### Finding the pressure that gives MgSiO3 (R-3) the wanted elastic constant C44

The question addressed here is at which pressure the elastic constant C44 of MgSiO3 (R-3) reaches 122.1 GPa, within 1.0 GPa, and calculations with VASP 6.6.1 at the PBEsol level are used to answer it. Only the settings 0, 3, 6, 9 and 12 GPa are accessible to the calculations, which restricts the comparison to these points.

The opening run is made at 3 GPa and returns 109.7 GPa. The result falls short of the target, but one run alone does not reveal which way to move, so a further calculation at 9 GPa follows and gives 122.3 GPa. As this result falls within the tolerance around the target of 122.1 GPa, the search stopped at this point. Interpolated between the runs, the setting for a value of precisely 122.1 GPa is about 8.90 GPa.